The task is to find, among 10 crystals of space group P2_1/c, one whose minimum direct gap equals 0.537 eV to within 0.100 eV. Candidates are calculated one after another with PBEsol, using the unnamed plane-wave code.

For each candidate, the mean nearest-neighbour distance is already known from previous calculations:

\begin{tabular}{lr}
\hline
candidate & mean nearest-neighbour distance (Å) \\
\hline
RuAsS & 2.3248 \\
Ca2SiO4 & 1.8262 \\
AgSb2 & 2.7223 \\
LuScAl2O6 & 1.8483 \\
Ca2GeO4 & 1.9146 \\
Ca2SnO4 & 2.0520 \\
BaSnS2 & 2.6949 \\
ScAl2InO6 & 1.8445 \\
SnO2 & 1.9873 \\
IrAs2 & 2.4375 \\
\hline
\end{tabular}

In crystals of space group P2_1/c, as earlier calculations show, a larger mean nearest-neighbour distance mostly coincides with a smaller minimum direct gap. The search takes this tendency as its guide.

1. For Ca2SiO4, the first crystal examined, the result is 4.805 eV.
2. Too high, then. Moving to a larger mean nearest-neighbour distance leads to AgSb2 (2.7223 Å), for which the calculation returns 0.559 eV.

This crystal fulfils the requirement, and no further candidates need to be examined.